Using PET-OMAD-S in UPET, we will calculate the lattice thermal conductivity at 300 K of 10 crystals that contain phosphorus one by one until we find one at 8 W/(m K), allowing a deviation of 1 W/(m K).

The table below collects the Debye temperature for all candidates, known from earlier calculations.

```
candidate  structure  elastic Debye temperature (K)
In4Sb3P        P-43m                          197.9
In2SbP         P-4m2                          223.9
FeP2            Pnnm                          726.3
AlIn3P4        P-43m                          314.7
AlGa2InP4      P-4m2                          372.6
Al2InAsP2      I-4m2                          356.8
Ga3InP4        P-43m                          357.2
Al2InAsP2         Cm                          359.4
In2AsP         P-4m2                          258.7
AlGa3P4         P3m1                          416.6
```

What do earlier results for crystals that contain phosphorus tell us? Mostly, a higher Debye temperature goes together with a higher lattice thermal conductivity at 300 K, and we will let this guide the choice.

As a first try, Al2InAsP2 (I-4m2) gives 23 W/(m K). That is too high, so next is a crystal with a lower Debye temperature: In2SbP, at 223.9 K. It gives 12 W/(m K). Because the result is too high, we choose In4Sb3P, whose Debye temperature of 197.9 K is lower. Its result is 8 W/(m K). This crystal matches the target, which ends the search after three runs.